At what share of Os replaced by Ru does OsSi (CsCl type) reach a density of 13.14 g/cm³, to within 0.30 g/cm³? I run LDA calculations in ABINIT 10.8.3 to answer that. I can run the calculations at 0, 25, 50, 75 and 100 % and at no other settings.

At 100 %, the first run comes out at 8.85 g/cm³. A value below the target came from the very first run, which used an extreme setting. Only the settings on the opposite side are left, and 50 % is tried next, giving 11.75 g/cm³. The linear estimate from the last two runs puts the target at about 26 %. At 25 %, the closest setting I can use, the value is 13.18 g/cm³. It falls within the tolerance, which ends the search after three runs.